Crystals of four elements screened by band gap

The aim was to find which of 12 crystals of four elements had a band gap of 2.44 eV, within 0.20 eV. The band gap was calculated for one candidate at a time with PBE0@PBE in GPAW 26.7.0. Before these calculations, all structures were relaxed with PBE+D3(BJ).

The mean atomic mass was available for all candidates before the search and is shown in the following table.

```
candidate          mean atomic mass (u)
NaLuH2F2 (R3m)                    39.66
AlB7P2N6 (Cm)                     15.54
Bi2Sb2Te5S (Pm)                  133.15
RbNaI2O8 (R3m)                    40.85
Ag4I2BrCl (I4mm)                 100.08
AlBPN (R3m)                       20.69
LuAgH2F2 (R3m)                    53.81
In4TeSe2S (Pm)                    97.11
SbAsTe2S (R3m)                    96.79
W2Mo2TeSe7 (Pm)                  103.33
Ga3InSe2S2 (P3m1)                 68.26
ZrCdBr2O2 (P4mm)                  65.91
```

Candidates were chosen using a trend seen in earlier results for crystals of four elements, where a higher mean atomic mass mostly came with a smaller band gap.

1. First, W2Mo2TeSe7 was calculated, giving 1.81 eV.
2. The value fell short of the target, so the search moved to a lower mean atomic mass, taking SbAsTe2S (96.79 u). It gave 0.85 eV.
3. SbAsTe2S did not follow the rule of thumb, and its result lay further from the target. The mean atomic mass was thus not all that counted, and the search went on. Being too low, this pointed to a crystal with a lower mean atomic mass. The choice was ZrCdBr2O2, with 65.91 u, and it gave 3.78 eV.
4. A straight line through the last two results put the target at a mean atomic mass of about 80.03 u. Of the crystals left, Ga3InSe2S2 came nearest (68.26 u), and it gave 2.39 eV.

With 2.39 eV, Ga3InSe2S2 came within the tolerance, and the search stopped after four runs.